Among 13 crystals that contain osmium, one with a volume per atom of 14.75 Å³, within 0.30 Å³, is sought. The volume per atom is calculated for one candidate at a time at the r2SCAN level with GPAW. The table below lists the previously known mean atomic mass of each candidate.

| candidate | structure | mean atomic mass (u) |
|---|---|---|
| OsRe2B2 | P4/mbm | 116.9 |
| TiOs | CsCl type | 119.0 |
| Os2Ge3 | P-4c2 | 119.7 |
| OsSi | CsCl type | 109.2 |
| OsP2 | Pnnm | 84.1 |
| CrOsO6 | P4/mbm | 42.3 |
| LuYAgOs | F-43m | 140.5 |
| OsPbAsP | P3m1 | 125.8 |
| Os2Bi2O7 | Fd-3m | 82.8 |
| OsSi | P2_13 | 109.2 |
| LuYAuOs | F-43m | 162.8 |
| TiOsTe | half-Heusler | 121.9 |
| OsS2 | rutile | 84.8 |

Among crystals that contain osmium, a larger volume per atom has mostly been found together with a higher mean atomic mass in earlier work. The selection is guided accordingly.

For LuYAgOs, chosen as the starting candidate, the volume per atom is found to be 20.53 Å³.

As the result is too high, OsSi (P2_13) is calculated next, its mean atomic mass of 109.2 u being lower. It yields 13.49 Å³.

From a straight line through the two most recent results, a mean atomic mass of about 114.8 u is expected to meet the target. OsRe2B2 (116.9 u) comes closest among those left and gives 10.89 Å³.

Against the rule of thumb, OsRe2B2 gives a value further from the target. The mean atomic mass is therefore not the only relevant factor, and further candidates are examined. A higher mean atomic mass is sought next because the value is too low, and OsPbAsP, with a mean atomic mass of 125.8 u, gives 24.70 Å³.

Linear estimation based on the last two results indicates a mean atomic mass of roughly 119.4 u. The candidate nearest to this, Os2Ge3 at 119.7 u, results in 15.43 Å³.

A lower mean atomic mass is sought next because the value is too high, and TiOs, with a mean atomic mass of 119.0 u, gives 14.65 Å³.

With this value, the target of 14.75 Å³ is reached, and this crystal was taken as the answer after six runs.